The search covers 10 bismuth-doped crystals. Target: a change in volume per atom of 3.751 %, within 0.100 %. Each candidate is calculated in turn, with PBE in GPAW 26.7.0. Known values of the distance to the site's neighbours, from earlier calculations, are as follows:

```
candidate	crystal structure	defect	mean distance to neighbours (Å)
MoGe2	I4/mmm	Bi-doped, cell of 27 atoms	2.842
SnSe2	I4_1/amd	Bi-doped, cell of 24 atoms	2.902
Zn2CdSe3	P3m1	Bi-doped, cell of 24 atoms	2.689
ZnHgTeSe	Pmm2	Bi-doped, cell of 32 atoms	2.780
Sn2Pb3SeS4	Cm	Bi-doped, cell of 30 atoms	2.934
Si5GeN8	Pm	Bi-doped, cell of 42 atoms	2.132
SiPbC2	R3m	Bi-doped, −1% biaxial strain in the (0001) plane, cell of 28 atoms	2.258
CdF2	fluorite	Bi-doped, cell of 24 atoms	2.375
Si4Ge3Sn	R3m	Bi-doped, cell of 32 atoms	2.700
Ge3N4	P6_3/m	Bi-doped, cell of 28 atoms	2.158
```

For bismuth-doped crystals, distance to the site's neighbours and change in volume per atom tend to move in opposite directions. Earlier results show a larger distance to the site's neighbours mostly paired with a smaller change in volume per atom. This steers the choice.

1. Candidate one is Bi-doped Sn2Pb3SeS4. Result: 0.131 %.
2. That is too low. The next candidate has a smaller distance to the site's neighbours: Bi-doped Ge3N4, at 2.158 Å. It gives 3.752 %.

The result for Bi-doped Ge3N4 is 3.752 %, which meets the target. The search is done.